Search among crystals of space group R-3m that contain oxygen for a specified minimum direct gap

Question: which of 12 crystals of space group R-3m that contain oxygen has a minimum direct gap of 1.3 eV, within 0.1 eV? The minimum direct gap is calculated for one candidate at a time with LDA in CP2K. Relaxation of the crystal structures had been carried out with r2SCAN beforehand.

The mean atomic mass of every candidate is already known and is listed below.

| candidate | mean atomic mass (u) |
|---|---|
| LaGe2BiO6 | 58.9 |
| Zn2AlIn3O8 | 45.0 |
| Zn2GaIn3O8 | 48.1 |
| GaCuO2 | 41.3 |
| Zn2AlGa3O8 | 35.4 |
| Sc3Zn2AlO8 | 30.0 |
| MgZn4O5 | 36.6 |
| CaZnO2 | 34.4 |
| ZrTiO4 | 33.8 |
| GaAgO2 | 52.4 |
| Mg4Zn3O7 | 29.0 |
| B6O | 11.6 |

Among crystals of space group R-3m that contain oxygen, a higher mean atomic mass has mostly gone with a smaller minimum direct gap in earlier results, and the search uses this as a guide.

1. First up is ZrTiO4, at 1.7 eV.
2. That is too high, so a crystal with a higher mean atomic mass is next: GaCuO2, with a mean atomic mass of 41.3 u. It gives 1.7 eV.
3. With the result too high, the search moves to Zn2GaIn3O8, whose mean atomic mass is 48.1 u, a higher value. It yields 1.3 eV.

Since this crystal fits, the search stops after three runs.